To find the pressure that gives CoRuSi4 (P4/mmm) a volume per atom of 13.08 Å³ (within 0.05 Å³), I ran a series of PBEsol calculations in VASP. The set of settings is fixed at 0, 4, 8, 12 and 16 GPa, and runs outside that set are not possible.

A first run at 0 GPa comes out at 13.58 Å³.

So far the result is too high, and because pressure lowers the volume per atom, the search moves to 8 GPa. That run gives 13.07 Å³.

That is within tolerance of the target, so the search stops here.